For Sr2SnO4 (Cmce), the share of Sr replaced by Ba is sought at which the volume per atom equals 15.3 Å³ within 0.1 Å³. The search uses r2SCAN as implemented in VASP. The available runs are restricted to 0, 25, 50, 75 and 100 %.

The first run, at 75 %, gives 16.1 Å³.

That is too high, but which way to go is not yet known from one run. A trial at 25 % gives 15.3 Å³.

With this the target of 15.3 Å³ is met to within tolerance, and no further runs are needed.